The aim is a volume per atom of 11.92 Å³ (tolerance 0.02 Å³) for Sr2Ti3PbO9 (P4/mmm), to be reached by adjusting the biaxial strain in the (001) plane. All runs are carried out with VASP at the r2SCAN level. Runs are limited to the following settings: -1, -0.5, 0, +0.5 and +1 %.

The initial run is carried out at 0 % and gives 12.07 Å³. The current value being too high, the next setting is taken on the side indicated by the fact that stretching a crystal usually gives it more volume. At −0.5 %, 11.99 Å³ is found. From a straight line through the two latest points, the target is expected at about −0.94 %. A run at −1 %, the nearest possible setting, gives 11.91 Å³. The result agrees with the target, 11.92 Å³, to within the tolerance. The search is therefore stopped.